We look for a crystal with a maximum zone-centre phonon frequency without LO shift of 714.6 cm⁻¹, within 20.0 cm⁻¹, among 16 crystals that contain arsenic. Each candidate is calculated separately with PET-MAD-S 1.6, using UPET 0.3.1.

The bulk modulus of each candidate is already known from earlier calculations and is listed in the table below.

| candidate | structure | bulk modulus (GPa) |
|---|---|---|
| Al4AsP3 | P-43m | 76 |
| Ga3AsPN | Cm | 95 |
| Ga2InB2As5 | I-4m2 | 82 |
| AlInAs2 | P-4m2 | 63 |
| Al2In3Sb3As2 | R3m | 50 |
| Al5As2P3 | R3m | 75 |
| Na2LiAs3S6 | P2/m | 63 |
| In2AsP | P2_1/m | 54 |
| GaIn2As2P | I-4m2 | 60 |
| In5AsP4 | R3m | 63 |
| GaAlAs2 | R3m | 67 |
| NaAsF4 | R-3m | 66 |
| Ag4SbAs | P4mm | 72 |
| Al4AsP2N | R3m | 91 |
| Al6SbAs3N2 | P3m1 | 82 |
| AlGa4Sb3As2 | R3m | 55 |

The search is guided by a trend seen in earlier results for crystals that contain arsenic, where a higher bulk modulus mostly comes with a higher maximum zone-centre phonon frequency without LO shift.

The first candidate is Al5As2P3, and its maximum zone-centre phonon frequency without LO shift comes out as 465.0 cm⁻¹.

Since the last result is too low, Al4AsP2N is chosen next for its higher bulk modulus of 91 GPa. The calculation gives 704.5 cm⁻¹.

This is the crystal the search was looking for, so no further candidates need to be checked.